**Searching crystals that contain iron for a wanted density of states near the Fermi level**

Among 8 crystals that contain iron, which one reaches a density of states near the Fermi level of 0.373 states/eV per atom, within 0.020 states/eV per atom? We calculate the density of states near the Fermi level with LDA in PySCF, candidate by candidate. The geometries come from an earlier relaxation with r2SCAN. The mean atomic mass is available for all candidates:

| candidate | structure | mean atomic mass (u) |
|---|---|---|
| GaFe2Co | F-43m | 60 |
| Sr2FeSnO6 | Fm-3m | 45 |
| Sr2ZrFeO6 | Fm-3m | 42 |
| Fe2CoSi | F-43m | 50 |
| Sr2HfFeO6 | Fm-3m | 51 |
| Fe2CoGe | F-43m | 61 |
| Fe2CoPb | F-43m | 94 |
| Fe2CoSn | F-43m | 72 |

Earlier results for crystals that contain iron show a trend. Those with a higher mean atomic mass mostly have a higher density of states near the Fermi level. We use this to guide the choice. The search begins with Fe2CoGe, which gives 0.636 states/eV per atom. Too high. The next choice is Sr2ZrFeO6, whose mean atomic mass is lower, at 42 u. Its result is 0.360 states/eV per atom. This crystal is the one sought. The search took two runs.